### A minimum optical phonon frequency target and a screen of crystals of space group P6_3mc

To find a crystal among 16 crystals of space group P6_3mc with a minimum optical phonon frequency of 23.74 cm⁻¹ (within 4.00 cm⁻¹), I calculated candidates one at a time using PBEsol in the unnamed plane-wave code.

The table below lists the bulk modulus of each candidate, as known from earlier calculations.

```json
[
  {"candidate": "NaZnP", "bulk modulus (GPa)": 42},
  {"candidate": "Mg2Pt3O8", "bulk modulus (GPa)": 138},
  {"candidate": "HfNiGe", "bulk modulus (GPa)": 162},
  {"candidate": "YGaCO", "bulk modulus (GPa)": 156},
  {"candidate": "CaGaAsO", "bulk modulus (GPa)": 67},
  {"candidate": "ZrTaAlC", "bulk modulus (GPa)": 168},
  {"candidate": "CaInAsO", "bulk modulus (GPa)": 60},
  {"candidate": "LiLaGe", "bulk modulus (GPa)": 56},
  {"candidate": "HfSiC2", "bulk modulus (GPa)": 172},
  {"candidate": "TiAlMoC", "bulk modulus (GPa)": 176},
  {"candidate": "MoSiC2", "bulk modulus (GPa)": 224},
  {"candidate": "AlGaInN3", "bulk modulus (GPa)": 169},
  {"candidate": "ZrNiGe", "bulk modulus (GPa)": 157},
  {"candidate": "CaAlAsO", "bulk modulus (GPa)": 72},
  {"candidate": "Zn3HgTe4", "bulk modulus (GPa)": 48},
  {"candidate": "Zn2HgTe3", "bulk modulus (GPa)": 46}
]
```

Going by earlier results for crystals of space group P6_3mc, those with a higher bulk modulus mostly have a higher minimum optical phonon frequency. This guides which one to try.

Starting with MoSiC2, the result is 76.08 cm⁻¹. To bring the value down, Mg2Pt3O8 is next, as its bulk modulus is lower (138 GPa). The result is 63.07 cm⁻¹. Since the result is above the target, I picked CaInAsO, with a lower bulk modulus of 60 GPa, and got 48.18 cm⁻¹. That is too high, so a crystal with a lower bulk modulus comes next: NaZnP, whose bulk modulus is 42 GPa. It gives 24.70 cm⁻¹. Close enough: this is the crystal that was wanted.